The aim was to find the biaxial strain in the (0001) plane at which the volume per atom of Ge (P6_3/mmc) reached 21.543 Å³, within 0.050 Å³. Each run was a Tersoff calculation in LAMMPS. The settings open to the runs were limited to -3, -2, -1 and 0 %.

The starting point was 0 %, where the value came out as 22.627 Å³. The last value was too high. The next setting, -2 %, was taken from the side indicated by the fact that stretching a crystal usually gives it more volume, and the run gave 21.908 Å³. The straight line through the two latest points met the target at about -3.0 %. At -3 %, the nearest available setting, the result was 21.562 Å³. This met the target within the tolerance. In all, three runs were made.